### Finding the biaxial strain in the (001) plane that gives MgZn4CdO6 (P2/m) a chosen density

Using PBEsol in VASP 6.6.1, we look for the biaxial strain in the (001) plane at which MgZn4CdO6 (P2/m) reaches a density of 6.752 g/cm³, allowing a deviation of 0.010 g/cm³. Runs exist for -1.6, -0.8, 0, +0.8 and +1.6 % and for no other settings, so the question has to be answered on this grid.

A first calculation at 0 % yields 6.656 g/cm³.

As stretching a crystal usually lowers its density, and the present value is too low, the search moves towards -0.8 %. With this setting we obtain 6.718 g/cm³.

A straight line through the last two runs reaches the target at about -1.24 %. The nearest setting available is -1.6 %, which gives 6.781 g/cm³.

Since -1.6 % and -0.8 % are adjacent settings and the target of 6.752 g/cm³ lies between their results, the search cannot be refined any further. Neither result is within the tolerance. We report -1.6 % as the closer one, with 6.781 g/cm³. Drawing a straight line between the two results, the target would be reached at about -1.23 %.